The question is which of 9 crystals of space group P2/m that contain sulfur has a bulk modulus of 34.6 GPa, within 0.4 GPa. The bulk modulus is calculated for one candidate at a time with PBE+D3(BJ) in the unnamed plane-wave code. Each candidate has a mean nearest-neighbour distance from earlier calculations. These values are collected in the table.

| candidate | mean nearest-neighbour distance (Å) |
|---|---|
| Bi4Te3S3 | 2.86 |
| Sb4Te3S3 | 2.77 |
| ZrPtSe2S2 | 2.50 |
| HfSnSe2S2 | 2.61 |
| NbSnS4 | 2.49 |
| ZrHf2TiS8 | 2.50 |
| As4Te3S3 | 2.58 |
| PtReS4 | 2.38 |
| TiPtS4 | 2.41 |

For crystals of space group P2/m that contain sulfur, the mean nearest-neighbour distance and the bulk modulus tend to move in opposite directions. A larger mean nearest-neighbour distance usually means a lower bulk modulus. The search uses this pattern. The first candidate is PtReS4. Its bulk modulus comes out as 62.0 GPa. This is above the target. The next candidate should have a larger mean nearest-neighbour distance. The choice is Bi4Te3S3 (2.86 Å), which gives 34.9 GPa. The crystal matches the target within the tolerance. No further candidates are needed.